Which of these 9 crystals of space group P6/mmm has a Young's modulus of 582.4 GPa, to within 20.0 GPa? To find out, we calculate the Young's modulus for one candidate at a time, using PBEsol in VASP.

Here are the candidates together with their formation energies, taken from earlier calculations.

```
candidate,formation energy (eV/atom)
ScB2,-0.89
ScHf3B8,-1.06
Sc3HfB8,-0.95
ThZn2,-0.27
Cu2Mo,0.25
HfNb3B8,-0.87
Li2Pt,-0.49
SrIn2,-0.44
BaGa2,-0.48
```

Among crystals of space group P6/mmm, a higher formation energy mostly goes together with a lower Young's modulus, as earlier results show. This gives us a useful hint for choosing the next candidate.

Our first choice is Li2Pt, and the calculation gives 85.7 GPa. Too low, so next comes ScHf3B8 with a lower formation energy of -1.06 eV/atom, giving 568.7 GPa. We can stop here: this crystal meets the target of 582.4 GPa.